We search for the share of Se replaced by Te that brings the lattice parameter a of CdSe (zinc blende) to 6.464 Å, within 0.020 Å, using r2SCAN calculations in VASP. Results can be obtained for 0, 25, 50, 75 and 100 %, but not for intermediate or other settings.

Starting at 25 %, the result is 6.244 Å.

This lies below the target. To find the direction, a second run is made at 75 %, which gives 6.453 Å.

This satisfies the target within tolerance, and the search ends.